**Search for a target lattice parameter c among crystals of space group P-31m**

The question is which of 9 crystals of space group P-31m has a lattice parameter c within 0.040 Å of 5.178 Å. SevenNet-0 calculations in SevenNet are done for one candidate at a time. For all candidates the mean atomic mass is known in advance. The values are:

```
candidate	mean atomic mass (u)
Nb6C5S	54.1
Ti2NbMn3P6	44.9
Nb2N	66.6
Ag2SnF6	49.8
Hg2SnF6	70.4
NiSb2O6	44.2
V6CN2	38.4
NiP2O6	24.1
NiAs2O6	33.8
```

Among crystals of space group P-31m, a higher mean atomic mass has mostly gone together with a larger lattice parameter c in earlier results, and the choice was made accordingly. For the first candidate, NiP2O6, the result is 4.574 Å. Since the value is too low, the next candidate should have a higher mean atomic mass. NiSb2O6 (44.2 u) is chosen and gives 4.526 Å. For NiSb2O6, the result moved away from the target despite the rule of thumb. This indicates that mean atomic mass alone is not decisive. Because the result is too low, Nb2N is calculated next, as its mean atomic mass of 66.6 u is higher. It gives 4.997 Å. The value is below the target, and Hg2SnF6, with a higher mean atomic mass of 70.4 u, is tried next. It gives 5.210 Å. The result matches the target of 5.178 Å, so this is the crystal sought. The search took four runs.